Calculations with r2SCAN in VASP, one candidate at a time, are used to find which of 8 crystals of space group C2/c has a minimum direct gap of 1.0 eV, allowing 0.2 eV. The structures themselves were not optimized in this step but had already been relaxed with r2SCAN+D3(BJ). What is known beforehand is the mean atomic mass of each crystal, listed in the table below.

```
candidate  mean atomic mass (u)
PbF4                      56.64
GeF4                      29.72
VO4                       22.99
RuO4                      33.01
HfTiS4                    59.10
SnF4                      38.94
SiF4                      20.82
VS4                       35.84
```

In earlier calculations on crystals of space group C2/c, a higher mean atomic mass has mostly been accompanied by a smaller minimum direct gap, which gives the search a sensible direction.

First in line is SnF4, with a calculated minimum direct gap of 4.0 eV. That is too high, so the next candidate should have a higher mean atomic mass: PbF4, with 56.64 u. It gives 2.0 eV. Since the value is above the target, the search moves to a crystal with a higher mean atomic mass, namely HfTiS4 (59.10 u), which gives 0.9 eV. The result sits close enough to the target to settle the matter, and the search ends with this crystal after three runs.